Which of 10 crystals of three elements has a longitudinal speed of sound of 6.97 km/s, within 0.30 km/s? We calculate the longitudinal speed of sound for one candidate at a time, using PBEsol in VASP.

The following table gives the volume per atom of every candidate, taken from earlier calculations.

| candidate | volume per atom (Å³) |
|---|---|
| HfAlAu (half-Heusler) | 19.9 |
| TiWN (R3m) | 11.9 |
| RbInSe2 (R-3m) | 28.3 |
| GaIn2Bi3 (I-4m2) | 35.8 |
| ZrSi4C5 (I-4) | 11.4 |
| FeNi6Pt (Fm-3m) | 11.2 |
| K4I3Br (Pm-3m) | 41.4 |
| B2PN (Pmn2_1) | 8.6 |
| SrMoS4 (I4_1/a) | 25.1 |
| MgHfSi (P6_3/mmc) | 17.3 |

Among crystals of three elements, a larger volume per atom mostly goes with a lower longitudinal speed of sound. This is known from earlier results. It guided my choice.

First we calculate B2PN. It gives 12.45 km/s. That value is too high. We move to a larger volume per atom and take RbInSe2, whose volume per atom is 28.3 Å³. The result is 3.51 km/s. The last two results give a linear estimate of about 20.7 Å³ for the volume per atom. Among those left, HfAlAu is nearest, at 19.9 Å³. It gives 4.45 km/s. The value is too low, so the next crystal needs a smaller volume per atom. We try FeNi6Pt (11.2 Å³) and get 5.73 km/s. The search ends here without a match. From the results so far and the search rule, the wanted crystal should have a volume per atom between 8.6 Å³ and 11.2 Å³. None of the untried candidates has a volume per atom in this range. The closest result was that of FeNi6Pt, with 5.73 km/s.